Here the search is over 10 crystals of three elements for a bulk modulus of 45.10 GPa, allowing 7.00 GPa. The calculations are done one at a time with PET-OMat-S in UPET 0.3.1. From earlier calculations, the mean nearest-neighbour distance of each candidate is already known:

| candidate | structure | mean nearest-neighbour distance (Å) |
|---|---|---|
| MgCd7Se8 | P3m1 | 2.6695 |
| Cr5AlSi4 | P4/mmm | 2.5094 |
| GaNi6Si2 | P-62m | 2.3663 |
| Cd4HgSe5 | R3m | 2.6909 |
| Cr3Ru3P2 | Pm | 2.3500 |
| Mn6CuPt5 | Pmmm | 2.6857 |
| CsFeTe2 | C2/c | 2.8813 |
| LiCrS2 | C2/m | 2.4671 |
| NbCo2Mo | Cmmm | 2.6584 |
| WMo6C7 | Cm | 2.1966 |

For crystals of three elements, earlier results show that those with a larger mean nearest-neighbour distance mostly have a lower bulk modulus. That helps decide which candidate to try next.

First up is Cr5AlSi4, and its bulk modulus is 129.51 GPa.

This is too high. Going to a larger mean nearest-neighbour distance leads to Mn6CuPt5, at 2.6857 Å, which gives 136.61 GPa.

Against the trend, Mn6CuPt5 ends up further from the target. That means the mean nearest-neighbour distance does not account for everything. Since the result is too high, I moved to a crystal with a larger mean nearest-neighbour distance, namely CsFeTe2 (2.8813 Å), which gives 9.58 GPa.

Since the result is too low, I moved to a crystal with a smaller mean nearest-neighbour distance, namely Cd4HgSe5 (2.6909 Å), which gives 43.75 GPa.

With this result the crystal counts as a match for 45.10 GPa, and no further candidates need to be checked.